# The strain along [0001] under uniaxial stress that gives NiSb (NiAs type) a chosen transverse strain

For NiSb (NiAs type), the transverse strain depends on strain along [0001] under uniaxial stress. The aim is a value of -0.425 %, within 0.050 %. The calculations are done with r2SCAN in VASP 6.6.1. The settings at which a calculation may be performed are restricted to -2, -1, +1 and +2 %.

The first run is at +1 %. It gives -0.257 %.

So far the result was too high. It is known that a crystal that is stretched in one direction usually shrinks across it. That pointed to +2 % as the next setting. The run gave -0.516 %.

The available settings cannot reach -0.425 %. The target lies between the results of the neighbours +1 % and +2 %. Each result is outside the tolerance. The nearer one belongs to +2 %: -0.516 %. On a straight line, the target would be reached at about +1.6 %.